Using r2SCAN in VASP, we search for the biaxial strain in the (001) plane that gives TiNbSi4 (Pmma) a volume per atom of 14.23 Å³, within 0.04 Å³. The settings available for the runs were -4.5, -3, -1.5 and 0 %, and no others.

Starting with 0 %, we get 14.55 Å³. The value so far is too high. Since stretching a crystal usually gives it more volume, the next setting should lie on the side that corrects this, so we try -3 %, which gives 14.00 Å³. Drawing a straight line through the last two results, we expect the target at about -1.7 %. The nearest setting we can use is -1.5 %. It gives 14.26 Å³. That is close enough to the target of 14.23 Å³, and the search stops after three runs.